The question was at which pressure the lattice parameter c of S (P3_221) comes to 4.456 Å, within 0.002 Å. We answered it with PBE+D3(BJ) calculations in ABINIT 10.8.3. Runs can be performed at 0, 1.5, 3 and 4.5 GPa, and at no other setting.

A first calculation at 0 GPa yielded 4.424 Å. At the end of the range, the first run fell short of the target. This leaves only settings on one side as candidates. We therefore turn to 3 GPa. It gives 4.456 Å. This meets the tolerance. In total, the search required two runs.